## Dependence of the density of Li8VO6 (R-3) on biaxial strain in the (0001) plane

At what biaxial strain in the (0001) plane does the density of Li8VO6 (R-3) come to 2.731 g/cm³, within 0.004 g/cm³? Calculations with PBEsol in Quantum ESPRESSO answer this. Results are available solely for 0, +0.75, +1.5 and +2.25 %.

At 0 % the result is 2.789 g/cm³.

It is known that stretching a crystal usually lowers its density. As the value obtained so far is too high, +1.5 % is chosen next and yields 2.734 g/cm³.

The result matches the target of 2.731 g/cm³ within the tolerance, so the search ends after two runs.